Picking out one of the crystals of four elements by its Debye temperature

This search asks which of 11 crystals of four elements reaches a Debye temperature of 588 K, within 10 K. We use PET-OMat-S in UPET 0.3.1 and calculate one candidate at a time. The mean atomic mass is already known for every candidate and is listed in the table below.

```
candidate,structure,mean atomic mass (u)
MnCr2Ni2Pt3,Cmmm,107.7
Ag2HgSiTe4,I-42m,119.4
TiNbCo8W2,P3m1,81.7
TaNb3As2P2,Pmm2,83.9
Ta3Nb2WC6,P-62m,82.0
Al3Ga2InSb6,P3m1,88.8
Cd4TeSeS2,P3m1,90.0
Ti2V2NiSi3,Pm,42.6
TiWSi2Ge2,F222,72.2
ZrZnAl2N4,Pm,33.3
Mg2Cd2TeSe3,C2,79.7
```

Among crystals of four elements, earlier results show that the Debye temperature is mostly lower when the mean atomic mass is higher. This guided which candidate we tried.

Our first choice is MnCr2Ni2Pt3, with a calculated Debye temperature of 371 K.

Since we are below the target, we look for a lower mean atomic mass. For Mg2Cd2TeSe3 it is 79.7 u, and the result is 199 K.

With Mg2Cd2TeSe3, the value went the wrong way, contrary to what the rule of thumb suggests. Evidently the mean atomic mass alone does not decide the outcome. We carry on. We need to bring the value up, so the next crystal should have a lower mean atomic mass. We pick Ti2V2NiSi3 (42.6 u) and get 549 K.

A linear estimate from the last two results points to a mean atomic mass of roughly 38.5 u. Among the crystals not yet calculated, ZrZnAl2N4 is nearest at 33.3 u, and we obtain 582 K.

This crystal is therefore the one we set out to find, with 588 K as the target, and no further candidates needed checking.